Searching crystals that contain boron for a chosen formation energy

We look for a crystal among 12 crystals that contain boron with a formation energy of −0.243 eV/atom. A deviation of up to 0.060 eV/atom is accepted. Each candidate is calculated separately with VASP 6.6.1 at the r2SCAN level. We list the mean atomic mass of each candidate, which is already known.

```
candidate          structure  mean atomic mass (u)
LaNi2B2C              I4/mmm                 48.32
TaNiB2                  Pnma                 65.32
Al4BP5                    Cm                 27.36
AlGaW2B2                Amm2                 81.00
BAs                NiAs type                 42.87
Sc3Al3GaIn4BN12           P3                 38.49
BSb              zinc blende                 66.28
MoB2                  P6/mmm                 39.19
Al3InBP5                  Cm                 36.14
Al2B4PN5                P3m1                 16.52
AlB3PN3                   Cm                 16.55
B2SbN                  P-4m2                 39.35
```

The choice is guided by earlier results for crystals that contain boron. They show that a higher mean atomic mass mostly comes with a higher formation energy.

The search begins with TaNiB2, which gives −0.663 eV/atom.

Since the value is too low, we look for a higher mean atomic mass. AlGaW2B2 has 81.00 u. It gives −0.238 eV/atom.

This crystal matches the target within the tolerance. The search is done.